Screening crystals that contain fluorine for a target minimum direct gap

Among 12 crystals that contain fluorine, which one has a minimum direct gap of 4.87 eV to within 0.20 eV? I find out by calculating candidates one by one with PBEsol, in Quantum ESPRESSO. Before these calculations I relaxed the crystal structures with a different method, PBE. The table below gives the known mean atomic mass of all candidates.

| candidate | mean atomic mass (u) |
|---|---|
| Na4PdPtF12 (R-3m) | 35 |
| ScInF6 (P-3m1) | 34 |
| Cs4PdPtF12 (R-3m) | 59 |
| Na4LiF5 (I4/mmm) | 19 |
| TaO2F (P4/mmm) | 58 |
| BaLiF3 (cubic perovskite) | 40 |
| CaMgF4 (Cmcm) | 23 |
| Pb2ClOF (Cmme) | 97 |
| ZnF2 (Pbcn) | 34 |
| BaSrF4 (R-3m) | 50 |
| MgF2 (rutile) | 21 |
| BaSrCl2F2 (Imma) | 56 |

In earlier results for crystals that contain fluorine, crystals with a higher mean atomic mass mostly had a smaller minimum direct gap. I rely on this when picking the next candidate.

Beginning with MgF2, I get 6.70 eV. Too high. I therefore pick BaLiF3, whose mean atomic mass is higher at 40 u, and obtain 6.52 eV. The value exceeds the target. Next comes Cs4PdPtF12, with a higher mean atomic mass of 59 u, and it gives 1.64 eV. From the last two results, a straight line points to a mean atomic mass of about 46 u. I take BaSrF4, whose mean atomic mass of 50 u is the closest remaining, and get 6.45 eV. Drawing a straight line through the two latest results, I expect the target at a mean atomic mass of roughly 53 u. Among those left, BaSrCl2F2, at 56 u, is nearest, and I obtain 5.52 eV. A straight line through the last two results puts the target at a mean atomic mass of about 60 u. Of the candidates left, TaO2F comes nearest with 58 u, and it gives 2.48 eV. The search ends without a match. From the results so far and the rule that guided the search, the wanted crystal should have a mean atomic mass between 56 u and 58 u, but none of the untried candidates falls in that range. The closest result was that of BaSrCl2F2, at 5.52 eV.